The aim of this search is to find the biaxial strain in the (0001) plane at which the density of states near the Fermi level of Al2AsP (R-3m) reaches 0.35 states/eV per atom, within 0.01 states/eV per atom. Each setting is checked by a calculation with PBE in VASP 6.6.1. The available settings are -1, 0, +1 and +2 %, and runs at any other setting are not possible.

The first run, at 0 %, gives 0.33 states/eV per atom. This is too low, and a single run does not show which way the setting should move, so a second run follows at +2 %. It gives 0.39 states/eV per atom. A linear estimate based on the last two runs gives about +0.7 %, and the run at the nearest available setting, +1 %, results in 0.36 states/eV per atom. The result is within the tolerance, so the workflow accepts it and stops the search.

The following table gathers the runs from the preceding steps, kept in the order in which they were made.

<table>
<tr><th>strain (%)</th><th>DOS within 0.2 eV of the Fermi level (states/eV per atom)</th></tr>
<tr><td>0</td><td>0.33</td></tr>
<tr><td>2</td><td>0.39</td></tr>
<tr><td>1</td><td>0.36</td></tr>
</table>